The goal is a band gap of 3.40 eV for YGa2InO6 (R3), give or take 0.02 eV. The question is what biaxial strain in the (10-10) plane gets there. We use TASK calculations in GPAW to find out. The structures themselves were not relaxed here. That was done before, with PBE. Runs were possible at a fixed set of settings only. These were 0, +1, +2 and +3 %.

At 0 %, the calculation gives 3.67 eV. With +1 %, the value is 3.57 eV. This setting comes next because the first run, at one end of the range, gave a value that was too high. Only one side was left to try.

A straight line through the last two runs hits the target at about +2.7 %. The nearest available setting is +3 %. It gives 3.35 eV. Since +1 % and +3 % fall on either side of the target, +2 % comes next. It yields 3.46 eV. No setting hits the target. +2 % and +3 % sit next to each other, and their results bracket 3.40 eV. Both miss by more than the tolerance allows. +3 % comes closest, at 3.35 eV. Drawing a straight line between them puts the target near +2.5 %.

All of these runs are collected in the table below. They appear in the order they were made.

| strain (%) | band gap (eV) |
|---|---|
| 0 | 3.67 |
| 1 | 3.57 |
| 3 | 3.35 |
| 2 | 3.46 |